Using Quantum ESPRESSO 7.5 at the PBEsol level, we searched for the biaxial strain in the (001) plane giving GeSnSeS3 (Ima2) a mean nearest-neighbour distance of 2.461 Å, within 0.001 Å. Only -1.5, 0, +1.5 and +3 % can be used as settings for the runs.

We started at 0 %, which gives 2.470 Å.

Because stretching a crystal usually moves its atoms apart, a result that is too high calls for a move towards -1.5 %. That run gives 2.461 Å.

Close enough to 2.461 Å, so the search is complete.